### Finding the strain along [0001] under uniaxial stress for a set density of states near the Fermi level in MnCo (WC type)

At which strain along [0001] under uniaxial stress does the density of states near the Fermi level of MnCo (WC type) come to 1.27 states/eV per atom, within 0.01 states/eV per atom? Calculations with TPSS in Quantum ESPRESSO 7.5 answer this. The calculations use crystal structures relaxed beforehand with another method, r2SCAN. Runs are possible at -3, -1.5, 0, +1.5 and +3 % only.

Starting at 0 %, the calculation gives 1.30 states/eV per atom.

This is above the target. One run does not show which way to move, so a second run follows at +3 %. It gives 1.38 states/eV per atom.

A linear estimate from the last two runs puts the target near -1.1 %. The run at -1.5 %, the closest setting available, gives 1.27 states/eV per atom.

This lies within the tolerance, so the search stops here.

The table below lists every run described above, in the order of execution.

| strain (%) | DOS within 0.2 eV of the Fermi level (states/eV per atom) |
|---|---|
| 0 | 1.30 |
| 3 | 1.38 |
| -1.5 | 1.27 |